### Candidates from crystals of four elements with a target minimum direct gap

The aim is to find, among 13 crystals of four elements, one with a minimum direct gap of 6.180 eV, within 0.200 eV. Candidates are calculated one by one with HSE06 in VASP. Before these calculations, all structures were relaxed with r2SCAN. The mean atomic mass of each candidate is already known and is listed below.

| candidate | mean atomic mass (u) |
|---|---|
| Sr2HfSnO6 (I4/m) | 57 |
| AlIn2SbAs2 (Imm2) | 88 |
| TiSiGeO6 (P2) | 27 |
| LaAl2BiO6 (P4/mmm) | 50 |
| AlGaBiAs (I2_12_12_1) | 95 |
| KAs4BrO6 (P6/mmm) | 43 |
| HfTiPb2O6 (Amm2) | 74 |
| LiAl3As2Se2 (P-4m2) | 49 |
| ScNb2AlO8 (Cm) | 32 |
| Ga3B2P4N (R3m) | 37 |
| AlGaSbAs (I2_12_12_1) | 73 |
| GeBi2Te2S2 (Cm) | 116 |
| Na2BiSbO4 (C2) | 55 |

For crystals of four elements, previous results link a higher mean atomic mass to a smaller minimum direct gap in most cases, which informs the next choice. First calculated: LaAl2BiO6, at 4.567 eV. To bring the value up, TiSiGeO6 is taken next, with a lower mean atomic mass of 27 u. It gives 6.145 eV. This is the crystal that was looked for, after two runs.